This search covers 12 films with (11-20) faces and targets an ionisation energy of 4.874 eV within 0.060 eV. The ionisation energy is calculated for each candidate in turn, with PBEsol+D3(BJ) in GPAW. All structures had been relaxed with r2SCAN before these calculations.

The table below lists the band gap for every candidate, taken from earlier calculations.

| candidate | crystal structure | film | band gap (eV) |
|---|---|---|---|
| ZnHgTeSe(11-20) | P3m1 | 8.6 Å | 1.1 |
| GePb2C(11-20) | R3m | 4.0 Å | 0.5 |
| GaInSbP(11-20) | P3m1 | 8.4 Å | 1.0 |
| InAs(11-20) | wurtzite | 10.7 Å | 0.8 |
| Al2GaAs2P(11-20) | P3m1 | 5.9 Å | 0.4 |
| AlBN2(11-20) | P3m1 | 5.7 Å | 2.4 |
| Al2InP3(11-20) | P3m1 | 4.0 Å | 2.2 |
| In2SbAs(11-20) | R3m | 8.9 Å | 0.7 |
| Zn3SeS2(11-20) | P3m1 | 3.9 Å | 2.7 |
| MgBeSe2(11-20) | P3m1 | 11.6 Å | 2.9 |
| ZnBeCdSe3(11-20) | P3m1 | 4.0 Å | 2.5 |
| Ge3Sn(11-20) | P3m1 | 8.3 Å, H-capped | 1.1 |

In earlier results for films with (11-20) faces, candidates with a larger band gap were mostly those with a higher ionisation energy. This informs which one we try next.

The first candidate is ZnBeCdSe3(11-20), with an ionisation energy of 6.053 eV. The result is above the target. Next is GePb2C(11-20), with a smaller band gap of 0.5 eV, giving 4.483 eV. By a linear estimate the target lies at a band gap of about 1.0 eV. GaInSbP(11-20) (1.0 eV) is the nearest candidate left and gives 4.894 eV. This is the crystal we were after, which completes the search.